Target for Li2TaSbO6 (R3): volume per atom of 10.45 Å³, tolerance 0.05 Å³. The setting varied is pressure. Calculations use MACE-MPA-0 in MACE 0.3.16. Runs are possible only at 0, 3, 6, 9 and 12 GPa.

The first calculation, at 0 GPa, returns 10.84 Å³.

Current result: too high. Because pressure lowers the volume per atom, 3 GPa is the setting to try next. The run gives 10.59 Å³.

Straight-line estimate: 4.7 GPa. Next run at 6 GPa, the nearest available, returns 10.36 Å³.

The search ends without a match. The target of 10.45 Å³ falls between the results for 3 GPa and 6 GPa, two neighbouring settings, and both miss the tolerance. 6 GPa comes closest, with 10.36 Å³. Linear interpolation puts the target near 4.8 GPa.